It is to be determined at which biaxial strain in the (100) plane a volume per atom of 20.75 Å³ ± 0.03 Å³ is obtained for ZrPtS4 (P2/m). r2SCAN+D3(BJ) calculations are run in VASP 6.6.1 for this. Runs may be carried out at -0.75, 0, +0.75 and +1.5 %, and at no other settings.

At +1.5 %, a value of 20.92 Å³ is found in the first run. Because stretching a crystal usually gives it more volume, a value that is too high indicates on which side the next setting should lie. The setting 0 % was taken and yielded 20.57 Å³.

A straight line through the last two runs reaches the target at about +0.77 %. The nearest available setting, +0.75 %, gives 20.75 Å³. Since the tolerance is satisfied, the search stops at this point, after three runs.